# AlIn2N3 (Cmc2_1): setting the volume per atom through the choice of pressure

The aim was a volume per atom of 12.585 Å³ for AlIn2N3 (Cmc2_1), to within 0.070 Å³, by adjusting the pressure. The calculations used PBE in VASP. Calculations can only be run at the following settings: 0, 5, 10 and 20 GPa.

At 10 GPa, the calculation gives 13.191 Å³.

Because pressure lowers the volume per atom, and the current value is too high, the appropriate next step is 20 GPa. The run there gives 12.555 Å³.

This lies within the tolerance, so the search ends here.